# Matching a target heat capacity at 300 K within a set of crystals of three elements

We calculate the heat capacity at 300 K of 11 crystals of three elements one by one with PET-OMAD-S in UPET 0.3.1 until one reaches 18.8 J/(K·mol of atoms) within 0.2 J/(K·mol of atoms). Earlier calculations give the mean nearest-neighbour distance of each candidate, as the following table lists.

```
candidate,structure,mean nearest-neighbour distance (Å)
YPdBi,half-Heusler,2.870
ScTi3Ru4,Im-3m,2.659
Sc3HfN4,Pm-3m,2.232
Al4RuOs3,Im-3m,2.588
KInTe2,I4/mcm,3.028
SiGe3O8,Immm,1.831
KZnP,P6_3/mmc,2.699
HfRuSi,Pnma,2.532
AlGa2Sb3,I-4m2,2.650
Cu3PSe4,P-43m,2.334
AlIn3Sb4,I-42m,2.728
```

Among crystals of three elements, a larger mean nearest-neighbour distance mostly goes with a higher heat capacity at 300 K, according to earlier results. The search uses this to pick the next candidate.

1. Our first calculation, for Cu3PSe4, gives a heat capacity at 300 K of 23.6 J/(K·mol of atoms).
2. This is too high, so we turn to a crystal with a smaller mean nearest-neighbour distance: SiGe3O8, with 1.831 Å, which gives 16.8 J/(K·mol of atoms).
3. The value falls short of the target, so we move to Sc3HfN4, whose mean nearest-neighbour distance of 2.232 Å is larger. It gives 18.9 J/(K·mol of atoms).

With this value within the tolerance, the search has found its crystal after three runs.